For LiNbO2 (P6_3/mmc), the strain along [0001] under uniaxial stress was sought at which the volume per atom equalled 9.11 Å³ to within 0.01 Å³. All runs used PBEsol in Quantum ESPRESSO. No runs could be made outside the settings -3.6, -2.4, -1.2 and 0 %.

The search started at 0 %, which gave 9.39 Å³. It was known that stretching a crystal usually gives it more volume. As the current value was too high, the search moved to -1.2 %, which gave 9.29 Å³. A straight line through the last two runs reached the target at about -3.4 %. The nearest available setting was -3.6 %, which gave 9.11 Å³. That value lay within the tolerance, and the search was closed.